### Search for a wanted defect formation energy among tellurium vacancies

The goal is a defect formation energy of 1.59 eV, within 0.08 eV, and the candidates are 13 tellurium vacancies. Calculations with r2SCAN+D3(BJ) in the unnamed plane-wave code are done for one candidate at a time.

For each candidate, the maximum shift of a host atom has been calculated before. These values are collected in the table below.

| candidate | crystal structure | defect | max. shift of a host atom (Å) |
|---|---|---|---|
| Bi2Sb4Te9 | Cm | Te vacancy (site 6 of 9), cell of 29 atoms | 0.73 |
| Bi3SbTe6 | Pm | Te vacancy (site 2 of 6), cell of 29 atoms | 0.53 |
| Ga3InTe2Se2 | P3m1 | Te vacancy (next to 3 Ga), cell of 31 atoms | 0.21 |
| Zr3Te2 | I4/mmm | Te vacancy, cell of 24 atoms | 0.08 |
| La4InTe3 | I4/mmm | Te vacancy (site 1 of 2), cell of 31 atoms | 0.05 |
| AlGa2Te3 | C2/m | Te vacancy (next to 3 Ga), cell of 35 atoms | 0.71 |
| BiSb3Te6 | Cm | Te vacancy (site 2 of 6), cell of 29 atoms | 0.58 |
| NbWTe4 | – | Te vacancy (next to 1 Nb and 2 W), sheet, cell of 35 atoms | 0.49 |
| ThTe2I2 | C2/m | Te vacancy (site 2 of 2), cell of 29 atoms | 1.30 |
| Zr3TiTe7Se | P3m1 | Te vacancy (site 4 of 7), cell of 35 atoms | 0.32 |
| Zr2HfNbTe8 | C2/m | Te vacancy (site 2 of 4), cell of 23 atoms | 0.56 |
| TiMoTe2Se2 | P3m1 | Te vacancy (next to 3 Ti), cell of 23 atoms | 1.00 |
| BiSb5Te9 | Cm | Te vacancy (site 4 of 9), cell of 29 atoms | 0.52 |

In earlier results for tellurium vacancies, the maximum shift of a host atom and the defect formation energy mostly move in opposite directions, so that a larger maximum shift of a host atom tends to mean a lower defect formation energy. The candidates are picked with this in mind. The search begins with the Te vacancy in Ga3InTe2Se2. Its defect formation energy is 2.83 eV. Since the value is too high, the next choice is the Te vacancy in BiSb3Te6, with a larger maximum shift of a host atom of 0.58 Å. The result is 1.60 eV. This is the crystal the search was looking for.